Task: among 9 crystals that contain fluorine, find one with a band gap of 4.59 eV, within 0.20 eV. Each candidate is calculated separately with PBEsol in VASP. Before starting, look at the formation energy of the candidates, which earlier calculations provide:

\begin{tabular}{lr}
\hline
candidate & formation energy (eV/atom) \\
\hline
Cs2BrF (P4/mbm) & -2.2279 \\
CsP4F13 (I-4) & -2.4178 \\
SnPb3F8 (Pm-3m) & -2.3213 \\
LiAgF2 (P6\_3/mmc) & -1.9264 \\
Mg3Br4F2 (I4/mmm) & -2.1091 \\
TaSb3O8F4 (Fmmm) & -1.8390 \\
NaLi7F8 (Fm-3m) & -2.9137 \\
Na2PdF4 (P2\_1/c) & -2.1051 \\
LiBrF (I4/mmm) & -1.7535 \\
\hline
\end{tabular}

In earlier results for crystals that contain fluorine, crystals with a higher formation energy mostly show a smaller band gap. That is the rule used here to select candidates. As a first candidate, TaSb3O8F4 gives 0.53 eV. That is too low, so the next candidate should have a lower formation energy: CsP4F13, with -2.4178 eV/atom. It gives 4.59 eV. Here the search ends, since this is the crystal we wanted.